We need the pressure that brings the mean nearest-neighbour distance of W4Si3Ge5 (Imm2) to 2.6358 Å, within 0.0020 Å. Runs are made with BEEF-vdW in VASP 6.6.1. The run grid is fixed at 0, 5, 10 and 15 GPa. Points between these settings cannot be run.

First run, at 0 GPa: 2.6513 Å. The last result was too high. The next step follows because pressure usually brings the atoms closer together. It is 10 GPa, which gives 2.6192 Å.

By a straight line through the last two results, the target lies at about 4.8 GPa. Closest setting: 5 GPa. It gives 2.6346 Å. The result is close enough to 2.6358 Å. The search ends here, after three runs.